Which of 12 crystals that contain carbon has a minimum direct gap of 7.8 eV, within 0.2 eV? We answer this by calculating the minimum direct gap of one candidate after another with r2SCAN+D3(BJ) in VASP 6.6.1. The following table lists the mean nearest-neighbour distance of the candidates, taken from earlier calculations.

```
candidate        mean nearest-neighbour distance (Å)
H3CF (P2_1/c)                                  1.155
H5C5N3O (P-1)                                  1.148
SeC2S2N2 (Pnma)                                1.463
H3CCl (P2_1/c)                                 1.226
Te2C (Pa-3)                                    1.905
CS2 (Pbcn)                                     1.547
Si2SnC3 (P3m1)                                 1.909
Se2C (Pbcn)                                    1.694
CO2 (R-3c)                                     1.167
CO2 (Pbcn)                                     1.167
Se2C (rutile)                                  1.693
H3CBr (P2_1/c)                                 1.259
```

Earlier results for crystals that contain carbon show that those with a larger mean nearest-neighbour distance mostly have a smaller minimum direct gap. This guides the choice of candidates.

Si2SnC3 is calculated first and gives a minimum direct gap of 2.8 eV. The value is too low. We therefore turn to H3CBr, whose mean nearest-neighbour distance is smaller at 1.259 Å, and obtain 4.9 eV. Being below the target, the result calls for a smaller mean nearest-neighbour distance. The next candidate, H3CF at 1.155 Å, gives 7.7 eV. This matches the target of 7.8 eV, so the search ends with this crystal.